We look for the biaxial strain in the (001) plane that brings the band gap of GeSnO4 (Cmmm) to 0.92 eV, with a tolerance of 0.01 eV. Each run uses PBE in FLEUR. Before these calculations, another method, PBEsol, relaxed the structures. For this task, you pick your runs from -0.5, 0, +0.5 and +1 % and from nothing else.

Run one uses 0 % and returns 1.01 eV.

Too high, and with only one point you cannot tell the direction. The next run, at +0.5 %, gives 0.96 eV.

The last two runs, joined by a straight line, suggest about +0.90 %. The closest available choice is +1 %, and it yields 0.92 eV.

With this result the search is complete.